## Finding a suitable formation energy among crystals of space group I-42m

The aim is to find, among 14 crystals of space group I-42m, a crystal whose formation energy is -3.02 eV/atom to within 0.10 eV/atom. Candidates were calculated one after another using PBEsol in VASP 6.6.1. The volume per atom of each candidate is known from earlier calculations and is listed in the table below.

| candidate | volume per atom (Å³) |
|---|---|
| ZrHf2NbO8 | 10.80 |
| RbYSn2O6 | 13.04 |
| NaNbAg2Te4 | 33.03 |
| Ga3InSb4 | 30.00 |
| GaIn3S4 | 23.23 |
| ScZr2CuO6 | 12.25 |
| CdAg2SiS4 | 21.58 |
| Cu2HgSiSe4 | 22.13 |
| Mg2InAgS4 | 23.14 |
| BaHfAl2O6 | 10.69 |
| SrCaHf2O6 | 13.06 |
| LaTi2O6 | 12.60 |
| GaIn3Se4 | 25.54 |
| GaIn3Te4 | 29.57 |

Among crystals of space group I-42m, a larger volume per atom has in earlier results mostly gone together with a higher formation energy, and the search makes use of this. For GaIn3S4, the first candidate, the calculated formation energy is -0.49 eV/atom. The value lies above the target. BaHfAl2O6, whose volume per atom is smaller at 10.69 Å³, is therefore calculated next and gives -3.02 eV/atom. Since the value is within the tolerance, this crystal is identified as the one sought, and no further candidates need to be examined.